PBEsol calculations in GPAW locate the biaxial strain in the (0001) plane that gives SiGe (wurtzite) a volume per atom of 20.84 Å³, within 0.04 Å³. We can run calculations only at -2.4, -1.6, -0.8 and 0 %.

A first calculation at 0 % returns 21.42 Å³. The current result is too high, and stretching a crystal usually gives it more volume. The search therefore tries −0.8 % next and obtains 21.14 Å³. The straight line through the two latest runs hits the target at about −1.66 %. We take −1.6 %, the nearest setting, and obtain 20.85 Å³. That result meets the tolerance, and the search ends after three runs.